At which pressure does the density of Zn4PbSe5 (I4/mmm) reach 6.90 g/cm³, within 0.02 g/cm³? Calculations with MACE-MPA-0 in MACE answer this. Runs are possible only at 0, 1.5, 3 and 4.5 GPa.

A first calculation at 1.5 GPa yields 6.74 g/cm³. So far the value is too low. It is known that pressure raises the density. This points to 3 GPa as the next setting. The result is 6.90 g/cm³. This is within the tolerance of the target. The search ends with two runs in total.